## A search of films that contain magnesium for a target ionisation energy

The task is to find, among 11 films that contain magnesium, a crystal whose ionisation energy is 5.55 eV, allowing a deviation of 0.05 eV. We calculate the candidates one after another with PBE+D3(BJ) in GPAW 26.7.0. These calculations start from crystal structures that had been relaxed with PBE. The following table gives the band gap for every candidate. These values were obtained in earlier calculations.

| candidate | crystal structure | film | band gap (eV) |
|---|---|---|---|
| MgH2(100) | rutile | 13.5 Å | 3.34 |
| MgCd2Te3(11-20) | P3m1 | 4.6 Å | 2.41 |
| Mg2SeS(11-20) | P3m1 | 4.1 Å | 3.01 |
| MgZnSe2(11-20) | P3m1 | 4.1 Å | 3.06 |
| MgSnAs2(11-20) | – | 9 Å, As at the surface | 0.56 |
| Mg2PBr(11-20) | R3m | 16.9 Å | 0.86 |
| Mg2TeS(10-10) | – | 7 Å, S at the surface | 1.49 |
| MgTe2(111) | Pa-3 | 12.3 Å | 0.68 |
| Mg2TeSe(10-10) | – | 7 Å, Se at the surface | 1.62 |
| MgZn2SeS2(100) | I-4m2 | 6.0 Å | 2.20 |
| Mg2Sn2BiAs3(11-20) | – | 9 Å, Bi at the surface | 0.35 |

To choose among the candidates, we can draw on earlier results for films that contain magnesium. In these, crystals with a larger band gap mostly have a higher ionisation energy. Our starting candidate is Mg2Sn2BiAs3(11-20), whose ionisation energy is found to be 4.70 eV. The result lies below the target. We therefore turn to MgZn2SeS2(100), which has a larger band gap of 2.20 eV, and obtain 5.80 eV. The last two results define a straight line, which reaches the target at a band gap of approximately 1.78 eV. The remaining candidate nearest to this is Mg2TeSe(10-10), with 1.62 eV, and it gives 5.82 eV. Contrary to the rule of thumb, Mg2TeSe(10-10) moves the result away from the target. We should keep in mind that other factors besides the band gap play a part. Since the value is too high, the next candidate should have a smaller band gap. We take MgTe2(111) (0.68 eV) and find 5.52 eV. With this result we have found the crystal we were looking for, and no further candidates need to be examined.